Which of 17 crystals that contain hafnium has a maximum zone-centre phonon frequency without LO shift of 827 cm⁻¹, within 20 cm⁻¹? This is answered by calculating the maximum zone-centre phonon frequency without LO shift of one candidate at a time, with r2SCAN in the unnamed code.

Each candidate's mean atomic mass was available from the start and is listed below.

| candidate | structure | mean atomic mass (u) |
|---|---|---|
| Mg2HfGeSe6 | R3 | 77.4 |
| SrHfO3 | R-3c | 62.8 |
| HfAg | P4/nmm | 143.2 |
| HfO2 | P4_2/nmc | 70.2 |
| HfTi2CN2 | I4/mmm | 52.4 |
| HfWN2 | P3m1 | 97.6 |
| HfNbCN | P4/mmm | 74.4 |
| Hf3GeO8 | P-43m | 61.3 |
| Hf2SiGeO8 | I-4m2 | 48.8 |
| HfTa3Al2C2 | P3m1 | 99.9 |
| HfTi2CN2 | P-3m1 | 52.4 |
| Hf2TiC3 | I4/mmm | 73.5 |
| Zr2HfTiO8 | I-42m | 44.7 |
| ZrHf3N4 | P-6m2 | 85.3 |
| Zr2HfN3 | I4/mmm | 67.2 |
| Hf2TiC2N | P3m1 | 73.8 |
| Hf3GeO8 | Immm | 61.3 |

Within crystals that contain hafnium, previous results show an opposite trend between the two properties: as the mean atomic mass increases, the maximum zone-centre phonon frequency without LO shift mostly decreases. The next candidate is chosen with this in mind. The search starts with Hf2TiC3, whose maximum zone-centre phonon frequency without LO shift turns out to be 708 cm⁻¹. The last result is too low, so a crystal with a lower mean atomic mass is next: Hf3GeO8 (Immm), whose mean atomic mass is 61.3 u. It gives 823 cm⁻¹. It matches the target of 827 cm⁻¹, so the search ends here.